This part records a search among 10 phosphorus-doped crystals for a change in volume per atom of 2.36 %, within 0.20 %. Each candidate was calculated on its own with r2SCAN in the unnamed plane-wave code. Here are the candidates with their distance to the site's neighbours, as found in earlier calculations:

```
candidate	crystal structure	defect	mean distance to neighbours (Å)
InN	zinc blende	P-doped, cell of 32 atoms	2.451
Ga3In3SbAs5	P3m1	P-doped, cell of 48 atoms	2.505
SiGe2Sn	P-4m2	P-doped, cell of 32 atoms	2.494
HfTa3C4	R-3m	P-doped, +3% biaxial strain in the (111) plane, cell of 32 atoms	2.454
ZnAl2O4	spinel	P-doped, cell of 28 atoms	2.262
NbSiC2	P3m1	P-doped, cell of 36 atoms	2.367
CsFeS2	Immm	P-doped, cell of 32 atoms	2.176
GaN	zinc blende	P-doped, cell of 54 atoms	2.188
GeSn2C	P-4m2	P-doped, cell of 32 atoms	2.557
MgBi2O6	P4_2/mnm	P-doped, cell of 36 atoms	1.492
```

The choice of candidates follows earlier results for phosphorus-doped crystals: there, those whose distance to the site's neighbours is larger mostly have a change in volume per atom that is smaller.

1. The search began with P-doped GeSn2C, which gave a change in volume per atom of −0.39 %.
2. The result was below the target, so the next run was P-doped NbSiC2, with its smaller distance to the site's neighbours of 2.367 Å. It gave 2.27 %.

With this result within the tolerance, the search is over after two runs, and this is the crystal I was after.